The band gap of CdTiO3 (R-3) was to be brought to 2.746 eV, within 0.008 eV, by choice of the thickness of a film with (10-11) faces. The runs used PBEsol in Quantum ESPRESSO. No runs were possible between or beyond the listed settings, which were 4.3, 8.7, 13 and 17.4 Å.

The run at 17.4 Å came first and gave 2.762 eV. With the first run already at the end of the available settings and its result too high, only one side was left to search. The run at 8.7 Å followed and gave 2.642 eV.

The results at 8.7 Å and 17.4 Å bracketed the target. A run at 13 Å, between them, gave 2.741 eV. At 13 Å, with 2.741 eV, the target was met after three runs.